Here the goal is a maximum zone-centre phonon frequency without LO shift of 379 cm⁻¹, to within 20 cm⁻¹, and the candidates are 11 crystals of four elements. Using PET-OMat-S in UPET 0.3.1, we calculate them one at a time.

We can start from earlier results, which give the following values of mean nearest-neighbour distance for the candidates.

\begin{tabular}{lrr}
\hline
candidate & structure & mean nearest-neighbour distance (Å) \\
\hline
NaLiAg2Se2 & P4mm & 2.8018 \\
YAl4BN6 & P3m1 & 1.8499 \\
Ti3WSi2Ge2 & Pm & 2.6370 \\
Ti2CoRuSi8 & P2/m & 2.4283 \\
NaFeNiAs2 & I-4m2 & 2.4940 \\
InAu2As2P & P3m1 & 2.5101 \\
Ta2NbMoP4 & P3m1 & 2.5167 \\
TiNbWC2 & R3m & 2.1459 \\
KTi2FeO6 & P4/mmm & 2.0881 \\
Cd2SnTeSe2 & Imm2 & 2.9253 \\
Ta4NbCrC4 & C2/m & 2.1553 \\
\hline
\end{tabular}

The choice is guided by a pattern seen earlier in crystals of four elements. Those whose mean nearest-neighbour distance is larger mostly have a lower maximum zone-centre phonon frequency without LO shift.

The search begins with Ta2NbMoP4, giving 419 cm⁻¹. The value lies above the target. A crystal with a larger mean nearest-neighbour distance should help, so Ti3WSi2Ge2 (2.6370 Å) is next, giving 393 cm⁻¹. This crystal fits the target of 379 cm⁻¹, and the search ends here.